The maximum zone-centre phonon frequency without LO shift of 12 crystals of two elements is to be calculated with PBE+rVV10L in VASP, one candidate at a time, until one meets 213.0 cm⁻¹ within 20.0 cm⁻¹.

Values of the volume per atom from earlier calculations are available for all candidates and appear in the table that follows.

| candidate | structure | volume per atom (Å³) |
|---|---|---|
| TiSi | Cmmm | 14.509 |
| La3Pb | Cu3Au type | 32.288 |
| NiGe | CsCl type | 13.005 |
| GaNi | CsCl type | 12.275 |
| WO3 | ReO3 type | 14.024 |
| YB2 | P6/mmm | 12.017 |
| LaZn | CsCl type | 26.083 |
| LaP | rock salt | 27.350 |
| SiGe | zinc blende | 21.946 |
| AuSn3 | Cu3Au type | 24.527 |
| HfSe2 | CdI2 type | 25.395 |
| LaHg | CsCl type | 29.362 |

For crystals of two elements, earlier results indicate that the maximum zone-centre phonon frequency without LO shift is mostly lower where the volume per atom is larger, and the search made use of this.

1. Starting with LaP, the calculated maximum zone-centre phonon frequency without LO shift is 160.7 cm⁻¹.
2. This is too low, so a crystal with a smaller volume per atom comes next: HfSe2, whose volume per atom is 25.395 Å³. It gives 214.6 cm⁻¹.

Since this result lies within the tolerance, the crystal is the one sought, and no further candidates were needed.